# Crystals that contain strontium with a chosen band gap

The task is to find, among 8 crystals that contain strontium, one with a band gap of 11.026 eV, within 0.100 eV. Candidates are calculated one by one with LC-ωPBE in VASP 6.6.1. A relaxation with r2SCAN preceded these calculations.

The mean atomic mass is known for all of them. It is listed below.

```
candidate                  mean atomic mass (u)
SrAl2Ge2O8 (P-3)                          31.91
SrMgTi2O6 (Fm-3m)                         30.37
Sr2TeS (R-3m)                             83.72
Sr2SiGeO6 (P4/mmm)                        37.19
SrAlGaGe2O8 (P3)                          35.20
SrGa2Ge2O8 (P-3)                          38.49
SrSiO3 (cubic perovskite)                 32.74
SrTiO3 (cubic perovskite)                 36.70
```

In crystals that contain strontium, the band gap is mostly smaller where the mean atomic mass is higher. Earlier results show this, and we use it to choose.

1. The first candidate is SrGa2Ge2O8. Its band gap comes out at 10.617 eV.
2. The result is below the target. So the next pick is SrAlGaGe2O8, with a lower mean atomic mass of 35.20 u. It gives 10.990 eV.

This is the crystal that was sought.